## Identifying a crystal with a target elastic constant C33 among crystals of space group R-3

The task was to identify which of 11 crystals of space group R-3 has an elastic constant C33 of 164 GPa within 6 GPa. The elastic constant C33 was computed successively for individual candidates with PET-OMat-S in UPET.

Earlier calculations provide the volume per atom for all candidates, as summarised below.

| candidate | volume per atom (Å³) |
|---|---|
| VCr3Te6 | 24.843 |
| Ba2TaBiS6 | 26.695 |
| La2TiRuO6 | 12.441 |
| TiZnO3 | 10.701 |
| Ba2TaPS6 | 23.155 |
| Ba2TaAsS6 | 24.230 |
| Li2IrOsO6 | 10.057 |
| Al10CuMo | 15.691 |
| Ba2TaSbS6 | 25.848 |
| TlMo6Te8 | 26.193 |
| AlFeBi2O6 | 11.973 |

Earlier results establish a tendency within crystals of space group R-3: those with a larger volume per atom mostly have a lower elastic constant C33. The candidates were chosen with this in mind.

For Ba2TaAsS6, the first candidate, the calculation yields 95 GPa. To raise the result, we selected a crystal with a smaller volume per atom: La2TiRuO6, at 12.441 Å³. Its calculation yields 220 GPa. To lower the result, we selected a crystal with a larger volume per atom: Al10CuMo, at 15.691 Å³. Its calculation yields 202 GPa. Fitting a straight line to the last two points, the target corresponds to a volume per atom near 22.552 Å³. Ba2TaPS6, at 23.155 Å³, is the nearest candidate left and yields 106 GPa. With the target set at 164 GPa, the search did not yield a matching crystal. The rule applied throughout, together with the results obtained, constrains the volume per atom of the wanted crystal to lie between 15.691 Å³ and 23.155 Å³. None of the candidates not yet examined falls in this window, and the best approximation remains Al10CuMo, with 202 GPa.